Among 11 crystals of space group R-3m, a crystal is sought whose band gap is 2.56 eV, within 0.10 eV. Each candidate is calculated in turn with PBE, using FLEUR. Before these calculations, the structures were relaxed with r2SCAN, which is not the method used here.

The following table lists the mean atomic mass of each candidate, which is already known.

```
candidate,mean atomic mass (u)
Mg3InAg4,77
AgAsSe2,85
ScInN2,47
KInS2,55
TlBiS2,119
Sc3Zn2InO8,36
HfAlC2,57
V3Sb2,79
NaLaO2,48
TlBiSe2,143
TlBiTe2,167
```

Earlier results for crystals of space group R-3m show that those with a higher mean atomic mass mostly have a smaller band gap. This guides the choice of candidates.

The first candidate is AgAsSe2, whose band gap comes out as 0.00 eV. This is too low, so a crystal with a lower mean atomic mass is taken next: Sc3Zn2InO8, whose mean atomic mass is 36 u. It gives 2.96 eV. A linear estimate places the target at a mean atomic mass of about 43 u. Among the remaining candidates, ScInN2 is nearest with 47 u, and its result is 1.84 eV. Status: no match. Wanted mean atomic mass: between 36 u and 47 u, as inferred from the results so far and the search rule. Untried candidates in that range: none. Closest result: Sc3Zn2InO8, 2.96 eV.